This search runs through 12 crystals of three elements one at a time, calculating the mean nearest-neighbour distance with PBEsol in VASP, until one gives 2.63 Å within 0.03 Å. For each candidate, the mean atomic mass is known in advance. The table lists it.

```
candidate,structure,mean atomic mass (u)
Ta2NbP3,P-62m,91.3
AlGaRh2,Heusler,75.6
GeSb2O6,R3,45.8
SnPbO3,R3c,74.8
B7AsN6,I-4m2,16.8
TaV2C3,P-6m2,53.1
Cd6SeS5,P3m1,76.1
NbMoC2,P4/mmm,53.2
Ag2Pd7Sn3,P3m1,109.7
GaInSb2,R3m,107.0
TaAl2B6,R-3m,33.3
HfNi2Si2,I4/mmm,70.4
```

The search is guided by earlier results for crystals of three elements, in which a higher mean atomic mass mostly came with a larger mean nearest-neighbour distance. First, TaV2C3 is calculated. Result: 2.02 Å. The result falls short of the target. Next comes Ag2Pd7Sn3, whose mean atomic mass is higher at 109.7 u. Result: 2.72 Å. The last two results define a straight line that reaches the target at a mean atomic mass of about 102.4 u. The next candidate, GaInSb2 (107.0 u), gives 2.69 Å. Since the value is above the target, the search moves to a lower mean atomic mass. Ta2NbP3, at 91.3 u, yields 2.52 Å. Outcome: no crystal found. Taken together, the results and the search rule put the expected mean atomic mass between 91.3 u and 107.0 u. None of the candidates not yet computed falls in this interval. Closest value obtained: 2.69 Å, for GaInSb2.